For Li2CN2 (I4/mmm), we vary the biaxial strain in the (001) plane and calculate the mean nearest-neighbour distance with r2SCAN in VASP 6.6.1 until it meets 1.5462 Å, within 0.0010 Å. The available runs cover -3, -1.5, 0, +1.5 and +3 % and no other settings.

We start at 0 % and obtain 1.5604 Å. The current result is too high, and stretching a crystal usually moves its atoms apart. The next run therefore uses -3 % and yields 1.5468 Å. The result matches the target of 1.5462 Å within the tolerance, and the search stops after two runs.